Goal: find which of 14 crystals of 5 elements has a formation energy of -2.21 eV/atom, within 0.10 eV/atom. The formation energy is calculated for one candidate at a time with PBEsol in VASP. Earlier calculations give the mean nearest-neighbour distance of every candidate:

| candidate | mean nearest-neighbour distance (Å) |
|---|---|
| MgZnCd2Se2S2 (P3m1) | 2.45 |
| ZrHf3SiCN2 (Pm) | 2.31 |
| AlGaIn2B2As6 (Cm) | 2.24 |
| GaIn3Sb2AsP (Pmm2) | 2.58 |
| Al8CoNiPt2Ru4 (I4/mmm) | 2.55 |
| Zr12AlInCo2Sb2 (P-6) | 2.76 |
| LaScAlBiO6 (P4/n) | 2.02 |
| ZnCu2SnSe2S2 (Fmm2) | 2.33 |
| SrCaLi4Nb4O14 (Amm2) | 1.98 |
| Zn4Si2GeSnN8 (P1) | 1.85 |
| KBaNbPbO6 (F-43m) | 2.19 |
| CuAgHgSnSe4 (I-4) | 2.48 |
| K3NaTeSO8 (P3m1) | 1.93 |
| K2BaMgP2O8 (P-3m1) | 1.83 |

In crystals of 5 elements, mean nearest-neighbour distance is a useful guide, since earlier results mostly pair a larger mean nearest-neighbour distance with a higher formation energy. The first candidate is SrCaLi4Nb4O14. Its formation energy comes out as -2.79 eV/atom. Since the value is too low, KBaNbPbO6 is tried next for its larger mean nearest-neighbour distance of 2.19 Å. It gives -2.24 eV/atom. Found after two runs: this crystal is within the tolerance of the target value.